Selecting one of the crystals that contain tin by its mean nearest-neighbour distance

The search covers 10 crystals that contain tin. Target: a mean nearest-neighbour distance of 2.442 Å, within 0.020 Å. Each run is one MACE-MPA-0 calculation in MACE for one candidate.

We already have the mean atomic mass for all candidates. They are listed here.

| candidate | structure | mean atomic mass (u) |
|---|---|---|
| Ga4CdSnO8 | F-43m | 45.6 |
| Cs4SnPb3Br12 | Im-3m | 111.5 |
| GeSnO4 | Pmn2_1 | 42.6 |
| Si9Sn5 | Imm2 | 60.5 |
| BaSrHfSnO6 | P4mm | 61.8 |
| Mg3SnO | Pm-3m | 41.5 |
| Ge7Sn | Amm2 | 78.4 |
| Si3Ge6Sn | Cm | 63.9 |
| Ni2PdSn | F-43m | 85.6 |
| Si5Sn | P3m1 | 43.2 |

For crystals that contain tin, a higher mean atomic mass mostly means a larger mean nearest-neighbour distance. We use this to choose the next candidate.

We calculate Ge7Sn first. It gives 2.493 Å. Since the result is too high, we choose a crystal with a lower mean atomic mass. This is Si3Ge6Sn, at 63.9 u. Its result is 2.433 Å. That matches the target. The search stops here.